Using vdW-DF3-opt2 in Quantum ESPRESSO, the shear strain between [1-100] and [0001] was adjusted from run to run to bring the minimum direct gap of ZnS (wurtzite) to 1.990 eV, within 0.006 eV. The available settings are limited to 0, +2.25, +4.5 and +6.75 %.

Starting at 0 %, the value obtained is 2.010 eV. The first run used a setting at one end of the available range, and its value was too high. Only settings on one side therefore remain, and the next is +4.5 %, which gives 1.948 eV. From a linear estimate the target should lie at roughly +1.5 %. The run is made at +2.25 %, the closest available setting, and returns 1.990 eV. This meets the target within the tolerance, and the search finished after three runs.